# Matching a target ionisation energy within a set of films that contain indium

Target: an ionisation energy of 5.10 eV, within 0.02 eV, among 8 films that contain indium. Candidates are calculated one at a time with PBE+D3(BJ) in VASP. Before these calculations, all structures had been relaxed with r2SCAN.

Band gap from earlier calculations, by candidate:

<table>
<tr><th>candidate</th><th>crystal structure</th><th>film</th><th>band gap (eV)</th></tr>
<tr><td>AlGa2InSb4(11-20)</td><td>R3m</td><td>11.0 Å</td><td>0.589</td></tr>
<tr><td>GaInAs2(11-20)</td><td>R3m</td><td>10.4 Å</td><td>0.804</td></tr>
<tr><td>In2O3(0001)</td><td>R-3c</td><td>7.3 Å</td><td>1.587</td></tr>
<tr><td>AlGaIn4As6(010)</td><td>Cm</td><td>18.9 Å</td><td>0.515</td></tr>
<tr><td>InN(11-20)</td><td>wurtzite</td><td>5.4 Å</td><td>0.356</td></tr>
<tr><td>AlInSbP(11-20)</td><td>R3m</td><td>4.3 Å</td><td>1.683</td></tr>
<tr><td>In5Sb2P3(11-20)</td><td>R3m</td><td>4.3 Å</td><td>1.480</td></tr>
<tr><td>AlGaInAs3(11-20)</td><td>P3m1</td><td>8.2 Å</td><td>1.166</td></tr>
</table>

Guide for the choice: in earlier results on films that contain indium, those with a larger band gap mostly had a higher ionisation energy. The first candidate is GaInAs2(11-20), with an ionisation energy of 4.87 eV. Below target. AlGaInAs3(11-20), whose band gap is larger at 1.166 eV, gives 5.08 eV. This crystal satisfies the search for 5.10 eV. Total: two runs.